At which share of Se replaced by S does the band gap of MoSe2 (single layer) come to 1.46 eV, within 0.01 eV? I settle this with WC calculations in FLEUR. I took the crystal structures from a previous relaxation with PBE. My calculations are restricted to the settings 0, 16.7, 50, 83.3 and 100 %, so I cannot evaluate any value in between.

Run 1 is at 50 %. It gives 1.54 eV.

The result exceeds the target. To see which way to move, I make a second run at 0 %, which gives 1.46 eV.

The run at 0 %, with 1.46 eV, meets the target of 1.46 eV. The search is finished after two runs.